Finding the pressure that gives SrS (rock salt) a target mean nearest-neighbour distance

Target: a mean nearest-neighbour distance of 2.96 Å for SrS (rock salt), within 0.01 Å. The setting varied is pressure, and each run is carried out with PBEsol in Quantum ESPRESSO. No intermediate settings are available, as runs are limited to 0, 1.5, 3 and 6 GPa.

At 0 GPa, the initial run yields 2.98 Å. Because pressure usually brings the atoms closer together and the current value is too high, the workflow selects 3 GPa as the next setting. It returns 2.93 Å. A linear estimate from the last two results puts the target at roughly 1.2 GPa, so the next run is at 1.5 GPa. It gives 2.96 Å. This meets the target of 2.96 Å within the tolerance, which concludes the search.